This search asks which of 10 crystals that contain aluminium has a formation energy of −0.59 eV/atom, within 0.06 eV/atom. We calculate the formation energy with PBE in VASP, one candidate at a time.

The following table lists the mean nearest-neighbour distance for each candidate, taken from earlier calculations.

```
candidate    structure  mean nearest-neighbour distance (Å)
Al10WMo           P312                                2.754
Ti3AlN4          Pm-3m                                2.110
AlGaAg2O4        P-3m1                                2.017
Al6AsP5           P3m1                                2.394
Al2CuAg           Pmm2                                2.682
ScAlInN3        P2_1/m                                2.157
AlInTe2           R-3m                                2.984
TiAlN2           P-4m2                                1.943
Al5Ga2As5P2        R3m                                2.441
AlRuN           P4/nmm                                2.292
```

For crystals that contain aluminium, earlier results link a larger mean nearest-neighbour distance to a higher formation energy in most cases, and the choice of the next candidate follows this trend.

1. We start with AlGaAg2O4, whose formation energy comes out as −1.60 eV/atom.
2. The result falls short of the target. We pick Al5Ga2As5P2, with a larger mean nearest-neighbour distance of 2.441 Å, and obtain −0.48 eV/atom.
3. A straight line through the last two results puts the target at a mean nearest-neighbour distance of about 2.399 Å. Among the remaining candidates, Al6AsP5 comes nearest (2.394 Å), and it gives −0.60 eV/atom.

With this result inside the tolerance, the search is complete.